Among 14 hafnium-doped crystals that contain nitrogen, I looked for one with a change in volume per atom of 1.469 % (within 0.070 %), calculating the candidates one after another with SevenNet-0 in SevenNet 0.13.0.

The table below lists the distance to the site's neighbours for each candidate, taken from earlier calculations.

```
candidate  crystal structure                                                               defect  mean distance to neighbours (Å)
TiNbCN                   R3m                                           Hf-doped, cell of 28 atoms                            2.214
Zr3CN2                 P-3m1                                           Hf-doped, cell of 24 atoms                            2.311
TaNbN2                 P-6m2                                           Hf-doped, cell of 32 atoms                            2.251
ScAlInN3               P-3m1                                           Hf-doped, cell of 48 atoms                            2.222
Nb3CN2                 P-6m2                                           Hf-doped, cell of 24 atoms                            2.285
Zr2CN                   R-3m                                           Hf-doped, cell of 28 atoms                            2.307
TiN                rock salt                                           Hf-doped, cell of 32 atoms                            2.167
YSc2N3                 P-3m1                                           Hf-doped, cell of 24 atoms                            2.252
ZrN                   I4/mmm    Hf-doped, +3% biaxial strain in the (001) plane, cell of 32 atoms                            2.288
Nb5C2N3                   Cm                                           Hf-doped, cell of 30 atoms                            2.279
TaN                  WC type                                           Hf-doped, cell of 36 atoms                            2.253
ScN                rock salt                                           Hf-doped, cell of 32 atoms                            2.223
TaWN2                   Pmm2                                           Hf-doped, cell of 32 atoms                            2.230
NbWCN                   Pmm2  Hf-doped, −4.5% biaxial strain in the (010) plane, cell of 32 atoms                            2.201
```

Earlier results for hafnium-doped crystals that contain nitrogen show that those with a larger distance to the site's neighbours mostly have a smaller change in volume per atom, which helps guide the choice of the next candidate.

Hf-doped NbWCN was calculated first and gives a change in volume per atom of 0.730 %. The value falls short, so the next choice is Hf-doped TiN, whose distance to the site's neighbours of 2.167 Å is smaller. Its result is 1.451 %. This is the crystal we were looking for, so the search stops here.